The question here is which of 11 crystals that contain chlorine has a band gap of 4.389 eV, within 0.200 eV. I calculated the band gap for one candidate at a time with PBEsol in CP2K.

Earlier calculations give the formation energy for every candidate, as shown below.

```json
[
  {"candidate": "SnSbClO2 (Cmcm)", "formation energy (eV/atom)": -1.25},
  {"candidate": "SnPbPCl (R3m)", "formation energy (eV/atom)": -0.45},
  {"candidate": "PbSbClO2 (Cmcm)", "formation energy (eV/atom)": -1.31},
  {"candidate": "Cs2TeBr5Cl (I4mm)", "formation energy (eV/atom)": -1.30},
  {"candidate": "Li3ICl2 (I4/mmm)", "formation energy (eV/atom)": -1.68},
  {"candidate": "BaSnPCl (R3m)", "formation energy (eV/atom)": -1.19},
  {"candidate": "Li3Cl2F (I4/mmm)", "formation energy (eV/atom)": -2.17},
  {"candidate": "CsCdCl3 (R-3m)", "formation energy (eV/atom)": -1.54},
  {"candidate": "Li2Ta2P3Cl3 (Amm2)", "formation energy (eV/atom)": -0.65},
  {"candidate": "CsZnCl3 (R-3m)", "formation energy (eV/atom)": -1.54},
  {"candidate": "Li2TaNbP2Cl2 (P-6m2)", "formation energy (eV/atom)": -0.68}
]
```

For crystals that contain chlorine, earlier results indicate that the band gap is mostly smaller where the formation energy is higher. I chose the candidates accordingly.

I began with PbSbClO2, which gave 1.718 eV. With the result too low, a lower formation energy was called for, and Li3Cl2F (-2.17 eV/atom) came next, giving 6.013 eV. From the last two results, a linear estimate pointed to a formation energy of about -1.84 eV/atom. Among the remaining candidates, Li3ICl2 was closest, with -1.68 eV/atom, and its result was 4.410 eV. This crystal is the one that was sought, and the search ended after three runs.